The biaxial strain in the (001) plane required for a chosen band gap in SiSnC2 (P-4m2)

We wish to determine the biaxial strain in the (001) plane for which SiSnC2 (P-4m2) has a band gap of 1.45 eV, allowing a tolerance of 0.01 eV. Each trial is a calculation with revPBE, carried out in PySCF. The geometries were not optimized anew: they had been relaxed beforehand with PBE. Calculations are available only at the following settings: 0, +0.8, +1.6 and +2.4 %.

At 0 %, the initial run gives 1.27 eV.

The first run was placed at one end of the range of settings, and its result came out too low. Only settings on one side are left to try, so the search moves to +0.8 %, which gives 1.34 eV.

A straight line through the last two runs reaches the target at about +2.06 %. The nearest available setting is +2.4 %, which gives 1.49 eV.

Drawing a straight line through the two most recent points, we expect the target at roughly +1.97 %. The closest setting we can use is +1.6 %. It gives 1.42 eV.

We conclude that the target of 1.45 eV cannot be met with the available settings. It falls between the results for +1.6 % and +2.4 %, neighbours in the list, and both miss the tolerance. The closest result, 1.42 eV, belongs to +1.6 %. A linear fit between the two points reaches the target at about +1.94 %.